# A crystal with a set effective electron mass, sought among crystals of space group P1

Target: an effective electron mass of 0.725 mₑ, within 0.040 mₑ, among 15 crystals of space group P1. Each candidate is calculated in turn with PBEsol in GPAW. Known band gap of the candidates, from previous calculations:

| candidate | band gap (eV) |
|---|---|
| Cd4SiGe3As4P4 | 0.454 |
| Mg4SiGe2SnO12 | 0.663 |
| Si2AsP3O14 | 3.815 |
| Cd4Si3GeAs4P4 | 0.894 |
| GeSnSeS3 | 1.714 |
| Ge2Sn2TeSeS2 | 0.320 |
| Al3Ga5Te2Se2S4 | 1.262 |
| Ge6Se7S5 | 1.684 |
| ZrSi2GeN4O2 | 3.305 |
| Li6Sb2Se5S | 1.703 |
| Si2SnS3O3 | 1.864 |
| Zn4SiGe3N8 | 2.273 |
| Na6AsPSe4S4 | 0.962 |
| Mg4Si2GeSnO12 | 2.854 |
| ZrSiGeSnO8 | 3.257 |

Earlier results for crystals of space group P1 show that those with a larger band gap mostly have a larger effective electron mass. This was used to guide the choice.

The search starts with Cd4SiGe3As4P4, for which an effective electron mass of 0.047 mₑ is obtained.

The result is too low, so a crystal with a larger band gap is taken next: Mg4Si2GeSnO12, with 2.854 eV. It gives 0.471 mₑ.

The value lies below the target. A larger band gap is therefore sought, and Si2AsP3O14, at 3.815 eV, gives 0.738 mₑ.

The target of 0.725 mₑ is met by this crystal. The search is complete after three runs.